Among 14 crystals of four elements, we search for one with a maximum zone-centre phonon frequency without LO shift of 449.03 cm⁻¹, within 20.00 cm⁻¹. Candidates are calculated one at a time with MACE-MPA-0 in MACE.

Each candidate's volume per atom, as obtained in earlier calculations, is given in the table.

| candidate | structure | volume per atom (Å³) |
|---|---|---|
| Zr2HfVS8 | P-4m2 | 19.740 |
| ZrHfTi2Se8 | Pm | 22.384 |
| Na2TaNbO6 | Fm-3m | 12.753 |
| Ca2ZrPbO6 | P4/mmm | 14.816 |
| PdPtSiGe | P2_1/m | 15.783 |
| La2VCrO6 | P4/mmm | 12.264 |
| Ba2TaPbO6 | P4/mmm | 16.160 |
| ZrHf2NbO8 | Amm2 | 11.270 |
| MgZn4Cd3O8 | Pm | 13.994 |
| ZrTeH2O6 | R-3 | 9.626 |
| CoNiPdSi6 | Imm2 | 14.142 |
| Bi4TeSeO4 | Cmmm | 19.849 |
| Al3Ga2AsN6 | Cm | 11.845 |
| TiNbSiC | P4/mmm | 13.478 |

Earlier results for crystals of four elements show that those with a larger volume per atom mostly have a lower maximum zone-centre phonon frequency without LO shift, which guides the choice.

The maximum zone-centre phonon frequency without LO shift of La2VCrO6, the first candidate, comes out as 614.49 cm⁻¹.

The value is above the target. A candidate with a larger volume per atom, CoNiPdSi6 at 14.142 Å³, gives 355.09 cm⁻¹.

Linear estimation from the last two results suggests a volume per atom near 13.462 Å³. Among the remaining crystals, TiNbSiC with 13.478 Å³ is closest and gives 439.61 cm⁻¹.

The result meets the target of 449.03 cm⁻¹ within tolerance, and the search ends with this crystal after three runs.